**Crystals that contain oxygen with a desired electronic permittivity**

HLE16 calculations in VASP 6.6.1, one candidate at a time, are used to find which of 11 crystals that contain oxygen reaches an electronic permittivity of 3.4 within 0.1. All crystal structures had been relaxed with r2SCAN prior to these calculations. The minimum direct gap of each candidate is known from earlier calculations, as listed below.

```
candidate    structure  minimum direct gap (eV)
LaTaO4          Cmc2_1                      2.0
Ga2O3             R-3c                      3.8
In2O3             R-3c                      2.4
Sc2TiSnO7           Cm                      4.0
Sr2ZnWO6          I4/m                      3.2
Sc2SiSnO7           Cm                      4.5
BeO        zinc blende                      8.8
GaIn3O6             R3                      2.5
ScIn3O6             R3                      3.3
Ca2ZnWO6          I4/m                      3.2
Ba2ZnWO6         Fm-3m                      3.0
```

For crystals that contain oxygen, earlier results link a larger minimum direct gap mostly to a lower electronic permittivity. This guides the selection.

We start with Ba2ZnWO6, whose electronic permittivity comes out as 4.3.

Since the value lies above the target, we turn to Sc2SiSnO7, whose minimum direct gap is larger at 4.5 eV. It gives 3.4.

The search stops here: this is the crystal sought.